Candidates for a target substitution energy among phosphorus-doped crystals

Sought: a crystal, out of 13 phosphorus-doped crystals, whose substitution energy is within 0.20 eV of 3.14 eV. Method: PBE. Program: VASP 6.6.1. One candidate per run. Table: change in volume per atom of the candidates, from earlier calculations.

| candidate | crystal structure | defect | change in volume (%) |
|---|---|---|---|
| NaLiFe2As2 | P4mm | P-doped, cell of 24 atoms | −1.478 |
| CsLaS2 | R-3m | P-doped, cell of 28 atoms | 0.641 |
| ZrTiPb2O6 | Pmm2 | P-doped, cell of 30 atoms | 8.075 |
| Ta4C3 | R3m | P-doped, cell of 28 atoms | 2.889 |
| Ta3Al3N8 | R-3m | P-doped, cell of 28 atoms | 4.017 |
| BaTi2As2O | P4/mmm | P-doped, cell of 24 atoms | 3.976 |
| Si3Sn | R3m | P-doped, cell of 28 atoms | −0.127 |
| Si7Ge | P-4m2 | P-doped, −3% biaxial strain in the (001) plane, cell of 32 atoms | −0.387 |
| LaCuSeO | P4/nmm | P-doped, cell of 32 atoms | −0.397 |
| Hf3CN2 | P-3m1 | P-doped, cell of 24 atoms | 3.598 |
| MgGe2O5 | Pc | P-doped, cell of 32 atoms | 1.692 |
| Si9Ge | R3m | P-doped, cell of 30 atoms | −0.854 |
| Nb3AlCN3 | Pmm2 | P-doped, cell of 32 atoms | 3.473 |

In earlier results for phosphorus-doped crystals, change in volume per atom and substitution energy mostly rise together, with a larger change in volume per atom corresponding to a higher substitution energy. Candidates are chosen accordingly. Run 1: P-doped Si9Ge, substitution energy 0.35 eV. Since the result falls short of the target, the search turns to P-doped Ta4C3, whose change in volume per atom is larger, at 2.889 %. Its result is 2.01 eV. Below target, so the next choice is P-doped Ta3Al3N8, with a larger change in volume per atom of 4.017 %. It yields 3.14 eV. With a deviation from 3.14 eV inside the tolerance, this crystal is the one sought.